The goal is a volume per atom of 17.771 Å³, within 0.400 Å³, among 11 crystals with the half-Heusler structure. Each candidate is calculated in turn, using MS2 in GPAW.

Each candidate's mean atomic mass is known beforehand and given below.

```
candidate  mean atomic mass (u)
LiInSi                    49.95
LiInC                     44.59
YNiSb                     89.79
ScAuSi                    90.00
MgCuSn                    68.85
LiMgSn                    49.98
LiTlC                     74.44
LiAlC                     15.31
HfPdGe                   119.18
LiAgS                     48.96
LiGaC                     29.56
```

Guiding the search is a trend seen earlier in crystals with the half-Heusler structure, whose members with a higher mean atomic mass mostly show a larger volume per atom.

We start with LiInSi, which gives 20.024 Å³. With the result too high, we turn to LiGaC, which has a lower mean atomic mass (29.56 u). Result: 10.324 Å³. A straight line through the last two results puts the target at a mean atomic mass of about 45.21 u. Of the candidates left, LiInC comes nearest with 44.59 u, and it gives 12.914 Å³. Below target, so we choose a higher mean atomic mass. LiAgS (48.96 u) gives 17.753 Å³. The search is therefore over: this crystal meets 17.771 Å³.